Adjusting the volume per atom of InN (zinc blende) by varying the share of In replaced by Ga

To determine the share of In replaced by Ga at which InN (zinc blende) attains a volume per atom of 12.365 Å³, within 0.200 Å³, a series of PET-OMat-S+D3(BJ) calculations was carried out in UPET 0.3.1. Only the settings 0, 25, 50, 75 and 100 % can be examined, as the runs are restricted to these values.

At 50 %, the initial run yields 13.517 Å³. The value is too high, but the direction of the required change is not yet known. A calculation at 25 % gives 14.594 Å³. According to a linear estimate from the last two runs, the target lies near 77 %. At 75 %, the nearest setting available, the calculation yields 12.499 Å³. This lies within the tolerance, and the search ended there.